**Cu3Au4PdSn4 (C2/m): reaching a target mean nearest-neighbour distance by varying the strain along [010] under uniaxial stress**

The mean nearest-neighbour distance of Cu3Au4PdSn4 (C2/m) depends on the strain along [010] under uniaxial stress. Which strain along [010] under uniaxial stress gives 2.737 Å, within 0.001 Å? PBE calculations in VASP are used to find out. Runs are available only at -1.6, -0.8, 0, +0.8 and +1.6 %.

First run: 0 %, giving 2.729 Å.
Current value: too low. It is known that stretching a crystal usually moves its atoms apart. That points to +0.8 %, which gives 2.737 Å.
This is within the tolerance. The search ends.